Finding the strain along [0001] under uniaxial stress that gives NiO2 (CdI2 type) a chosen effective electron mass

The question here is at which strain along [0001] under uniaxial stress the effective electron mass of NiO2 (CdI2 type) reaches 1.022 mₑ, within 0.007 mₑ. We answer it with mTASK calculations in VASP 6.6.1. For the geometry, we relied on structures that had already been relaxed with HSE06+D3. The available settings are limited to -3, -1.5, 0, +1.5 and +3 %.

We start at 0 % and get 1.090 mₑ. That is too high, and a single run doesn't tell us which way to go, so a second run is made at +3 %. It gives 1.151 mₑ. The last two runs, joined by a straight line, put the target at roughly -3.3 %. At -3 %, the closest setting to that, the result is 1.019 mₑ. The result is close enough to the target, so we are done after three runs.